At which share of Te replaced by S does the band gap of In2TeSe (single layer) come to 1.212 eV, within 0.020 eV? Calculations with revPBE in PySCF 2.15.1 answer this. Structural relaxation was done in advance with PBE, and these calculations start from the relaxed structures. Calculations can be run only at the following settings: 0, 33.3, 66.7 and 100 %.

The search begins at 66.7 %. The result is 1.524 eV.

That is above the target, but one point does not tell which way to go. A run at 0 % gives 1.216 eV.

This is within the tolerance, so the search ends here after two runs.